The aim here is to find the biaxial strain in the (0001) plane at which the minimum optical phonon frequency of Al3Cu2 (P-3m1) reaches 121.85 cm⁻¹, to within 2.00 cm⁻¹. This was done with calculations using PET-OMat-S in UPET. Only a fixed set of settings was available for the calculations, namely -1.6, -0.8, 0, +0.8 and +1.6 %, so the answer has to be one of these.

At 0 %, the first calculation gives 118.50 cm⁻¹. This is too low, and one run does not show which way to go, so a second run was made at +1.6 %. It gives 102.60 cm⁻¹.

The value moved away from the target, so -0.8 %, on the opposite side, was tried next and gives 126.45 cm⁻¹. No setting gave a result within the tolerance. The target of 121.85 cm⁻¹ lies between the results for -0.8 % and 0 %, which are neighbouring settings, but neither is close enough. The nearer of the two is 0 %, with 118.50 cm⁻¹, and a straight line between the two results reaches the target at about -0.34 %.